## Which biaxial strain in the (0001) plane puts the volume per atom of CdHgTeSe (P3m1) where we want it

The question is at which biaxial strain in the (0001) plane the volume per atom of CdHgTeSe (P3m1) reaches 30.87 Å³, within 0.06 Å³. I answered it with Stillinger-Weber calculations in LAMMPS 22 Jul 2025. Only the following settings are available for the runs: -3, -2, -1 and 0 %.

The run at −1 % is the starting point, and it yields 30.52 Å³.

The value so far is too low. Since stretching a crystal usually gives it more volume, the next setting to try is 0 %, and that gives 30.89 Å³.

The result is within the tolerance around the target, which ends the search after two runs.